# A search over strain along [100] under uniaxial stress for a target volume per atom in Ga2Ni3Sb2 (C2/m)

We want to find the strain along [100] under uniaxial stress at which Ga2Ni3Sb2 (C2/m) has a volume per atom of 17.40 Å³, to within 0.02 Å³. The calculations are done with PBE in VASP 6.6.1. For this question, only the settings -1.5, 0, +1.5 and +3 % are open to us in the runs.

Run 1 is made at 0 %. Result: 17.28 Å³. Known from physics: stretching a crystal usually gives it more volume. With the current value too low, the search moves to +1.5 % and obtains 17.40 Å³. The result is within the tolerance, which completes the search. In total we made two runs.